# Finding the pressure that gives ZrCo2Si2 (I4/mmm) the wanted bulk modulus

Goal: find the pressure that brings the bulk modulus of ZrCo2Si2 (I4/mmm) to 244 GPa within 4 GPa, using PBEsol calculations in VASP. The settings open to me are 0, 5, 10, 15 and 20 GPa. Nothing in between can be run.

Starting point: 0 GPa, with a result of 200 GPa.

I began at one end of the available settings. The value was too low, so the only settings left to try were on one side, and I continued with 10 GPa. It gave 243 GPa.

That meets the target within tolerance. I ended the search after two runs.